Adjusting biaxial strain in the (001) plane to reach a set in-plane stress for SrTi2PbO6 (P4/mmm)

For SrTi2PbO6 (P4/mmm), the biaxial strain in the (001) plane that gives an in-plane stress of −9.430 GPa, within 0.800 GPa, is sought here with PET-OMAD-S in UPET. Calculations can be carried out only at the following settings: -2.4, -1.2, +1.2 and +2.4 %.

At +2.4 %, the first run gives 7.411 GPa.

Physically, more stretching needs more tensile stress. The value so far being too high, the next run uses +1.2 % and produces 3.906 GPa.

From a linear estimate through the last two runs, the target lies near −3.4 %. The run at −2.4 %, the closest available, gives −9.458 GPa.

This meets the target: at −2.4 % the result is −9.458 GPa, after three runs in total.

Listed in the following table are all runs, in the order they were made.

| strain (%) | in-plane stress (GPa) |
|---|---|
| 2.4 | 7.411 |
| 1.2 | 3.906 |
| −2.4 | −9.458 |